Question: at which pressure does the effective hole mass of ZnPbSeS (P3m1) reach 0.653 mₑ, within 0.010 mₑ? Calculations with PBE in VASP 6.6.1 answer it. Runs are possible only at 0, 2, 4 and 6 GPa.

The first run, at 6 GPa, gives 0.622 mₑ. The opening run takes an extreme setting. Its value comes out too low, so only the settings on one side stay in play. Next is 2 GPa, which gives 0.733 mₑ. A straight line through the last two runs reaches the target near 4.9 GPa. The nearest available setting is 4 GPa, which gives 0.659 mₑ. This lies within the tolerance, so the search ends after three runs.